Progress on adjusting biaxial strain in the (0001) plane to bring the density of Fe5Si3 (P6_3/mcm) to a target value

For Fe5Si3 (P6_3/mcm), the task is to tune the biaxial strain in the (0001) plane until the density is 6.62 g/cm³, within 0.01 g/cm³. Each setting is calculated with CHGNet 0.3.0 in the chgnet package. The setup allows runs at -2, -1, 0, +1 and +2 % only, and nothing in between.

A first run at 0 % yields 6.79 g/cm³. Our current value was too high. Physics helps here: stretching a crystal usually lowers its density. That fixes the side of the next setting, +1 %, and the run there gave 6.72 g/cm³. From a linear estimate through the last two points, the target lies near +2.4 %. We ran the closest available setting, +2 %, and obtained 6.62 g/cm³. That result falls inside the tolerance, and the search ends after three runs.